The question was what share of Br replaced by Cl brings the lattice parameter a of BeBr2 (Ibam) to 5.451 Å, give or take 0.020 Å. I searched for the answer with rev-vdW-DF2 in VASP 6.6.1. Of all the settings, only 0, 25, 50, 75 and 100 % are open to me for runs.

At 25 %, the first result was 5.391 Å. The result fell short of the target. I needed a second point to find the direction, so I tried 50 %. That gave 5.372 Å. The last step went the wrong way, so I tried 0 % on the other side. It gave 5.457 Å. Close enough to the target, so I stopped here.